The aim of this part of the work was to locate the share of S replaced by Se for which the formation energy of SnS2 (Fd-3m) equals -0.448 eV/atom within a tolerance of 0.005 eV/atom. The calculations were carried out with r2SCAN in the unnamed code. Since runs are possible only at 0, 25, 62.5, 87.5 and 100 %, the answer is restricted to these values.

At 100 %, the initial run gives -0.420 eV/atom. With the first run at the edge of the range giving too high a value, the search could continue in one direction only, and the run at 62.5 % then gave -0.451 eV/atom. This value lies within the tolerance, so the search was complete after two runs.